The lattice parameter c of CuPt (R-3m) should come to 12.82 Å, within 0.03 Å. The question is which share of Cu replaced by Ag achieves this. Runs with PET-MAD-S 1.6 in UPET 0.3.1 are used to find out. Only 0, 6.25, 12.5 and 25 % can be used. Other settings are not available for runs.

At 0 %, the first calculation gives 12.70 Å.

No setting lies past the one used first. That first value was too low. The search can therefore move in one direction only. It moves to 12.5 %, which gives 12.95 Å.

The last two runs define a straight line. It meets the target near 6.0 %. The run is made at 6.25 %, the nearest setting, and gives 12.83 Å.

The target is met. The search ends here, after three runs.